Target: a longitudinal speed of sound of 6.188 km/s, within 0.100 km/s. Candidates: 9 crystals of the CsCl type. Method: PBE in GPAW 26.7.0, one crystal per run. The volumes per atom of the candidates, known from earlier calculations, are as follows:

```
candidate  volume per atom (Å³)
TaNb                      18.17
CaCd                      28.39
LiHg                      18.62
NiB                        7.97
VRu                       13.60
PtGe                      16.22
LuAu                      22.11
RbCl                      31.87
CsI                       50.89
```

We rely on a trend seen earlier for crystals of the CsCl type: where the volume per atom is larger, the longitudinal speed of sound is mostly lower. This helps decide which candidate comes next.

First up is NiB, with a calculated longitudinal speed of sound of 7.070 km/s. To bring the value down toward the target, we try a larger volume per atom. VRu, at 13.60 Å³, gives 6.177 km/s. This crystal falls within the tolerance of the target, so the search ends with it.